This search looked for the biaxial strain in the (10-10) plane that gave TaNbN2 (P-6m2) a volume per atom of 10.929 Å³, within 0.030 Å³. The volume per atom was calculated with PBEsol, using Quantum ESPRESSO 7.5. We were able to run the calculations at 0, +1.2, +2.4 and +3.6 % and at no other settings.

The first run, at +2.4 %, gave 10.772 Å³.

At this point the value was too low. From physics, stretching a crystal usually gives it more volume. Following this, +3.6 % was run next and gave 10.947 Å³.

This result was close enough to the target of 10.929 Å³, and the search was stopped after two runs.